Which share of Br replaced by Cl gives AgBr (rock salt) the wanted volume per atom

The volume per atom of AgBr (rock salt) is to be brought to 22.24 Å³ (tolerance 0.20 Å³) by varying the share of Br replaced by Cl. Each run uses GFN1-xTB in tblite 0.8.0. Runs can be set up at 0, 25, 50, 75 and 100 %. Intermediate settings are not possible.

The first calculation, at 100 %, yields 21.72 Å³. The starting setting was the end of the available range, and its value was too low. The search can move in one direction only. Next: 50 %, giving 23.52 Å³. Straight-line estimate: 86 %. Next run at the nearest available setting, 75 %. Result 22.62 Å³. Search ended without a match. The results for 75 % and 100 %, which are neighbouring settings, lie on either side of 22.24 Å³, both outside tolerance. 75 % is closest at 22.62 Å³. Interpolated setting for the target: about 86 %.